In this section I try to find which of 12 films with (11-20) faces that contain arsenic has an electron affinity of 4.174 eV to within 0.030 eV, calculating the electron affinity of one candidate after another with PBE in CP2K. The table below gives the band gap for each candidate, taken from earlier calculations.

```
candidate,crystal structure,film,band gap (eV)
Al4InAs2P3(11-20),R3m,8.0 Å,1.4
Al2GaAs2P(11-20),P3m1,4.0 Å,2.0
GaInSbAs(11-20),R3m,4.4 Å,1.2
Ga5AsP4(11-20),R3m,7.9 Å,1.3
Cd4AsPCl2(11-20),–,"9 Å, As at the surface",0.7
AlInSbAs(11-20),R3m,4.4 Å,1.5
GaAlAs2(11-20),R3m,4.1 Å,1.8
Ga5SbAs2P2(11-20),R3m,8.1 Å,1.0
AlGa2In2As5(11-20),R3m,6.3 Å,0.4
Ga2InAs2P(11-20),P3m1,6.2 Å,0.5
Ga5In3As2N10(11-20),–,"8 Å, As at the surface",1.2
CaCd2As2(11-20),P-3m1,8.9 Å,0.4
```

Earlier results for films with (11-20) faces that contain arsenic show that those with a larger band gap mostly have a smaller electron affinity, and this trend was used to guide the choice of candidates.

The first calculation was done for Ga2InAs2P(11-20), and the result is 4.508 eV. This is too high, so the next candidate should have a larger band gap: Ga5SbAs2P2(11-20), with a band gap of 1.0 eV, which gives 3.951 eV. According to a straight line through the last two results, a band gap of about 0.8 eV should meet the target. The closest of the remaining crystals is Cd4AsPCl2(11-20), with 0.7 eV, which gives 4.381 eV. Because none of the untried candidates has a band gap between 0.7 eV and 1.0 eV, which is where the results and the search rule place the wanted crystal, we stopped after three runs. The closest value belonged to Cd4AsPCl2(11-20), namely 4.381 eV.